We want the biaxial strain in the (0001) plane at which InP (wurtzite) has an in-plane stress of -1.2 GPa, within 0.2 GPa. To find it, runs are made with Vashishta in LAMMPS 22 Jul 2025. Calculations can be run only at the following settings: -2, -1, +1 and +2 %.

At -2 %, the starting point, the result is -2.5 GPa.

The current value is too low. It is known that more stretching needs more tensile stress, so the appropriate next step is -1 %, for which the value is -1.2 GPa.

That meets the target: at -1 % the result is -1.2 GPa, found after two runs.